The search covers 11 crystals that contain tantalum and seeks a density of 10.19 g/cm³, within 0.30 g/cm³. Each step is one PET-OMat-S calculation in UPET. The table lists the known mean atomic mass of each candidate.

| candidate | mean atomic mass (u) |
|---|---|
| TiTa2VB4 (P2/m) | 63.0 |
| TaRu (P4/mmm) | 141.0 |
| TaNbN2 (P2/m) | 75.5 |
| Hf3TaFe8 (P3m1) | 96.9 |
| Ta5Ag3 (C2/m) | 153.5 |
| TaWN2 (Cm) | 98.2 |
| TaO2F (P4_2/mmc) | 58.0 |
| Ta3NbB4 (Pm-3m) | 84.9 |
| Ta3WMo3 (R3m) | 144.9 |
| Ti2TaNbO8 (Pm) | 41.5 |
| TaNb4C5 (R-3m) | 61.3 |

For crystals that contain tantalum, a higher mean atomic mass has mostly gone with a higher density in earlier results, and the choice follows this. First candidate: TaRu, with 14.64 g/cm³. Too high, so next a crystal with a lower mean atomic mass: Ta3NbB4, at 84.9 u. It gives 11.55 g/cm³. Drawing a straight line through the last two results gives a mean atomic mass of about 60.2 u. The closest remaining crystal is TaNb4C5, at 61.3 u, with 8.93 g/cm³. A linear estimate puts the target at a mean atomic mass of about 72.6 u. TaNbN2, at 75.5 u, is the nearest remaining candidate and gives 11.38 g/cm³. Linear estimate from the last two results: mean atomic mass about 68.6 u. The nearest remaining candidate, TiTa2VB4 at 63.0 u, gives 9.17 g/cm³. All five runs are done, and none gives the wanted crystal. By the search rule and the results, its mean atomic mass should be between 63.0 u and 75.5 u, but no untried candidate falls there. The closest result was 9.17 g/cm³, for TiTa2VB4.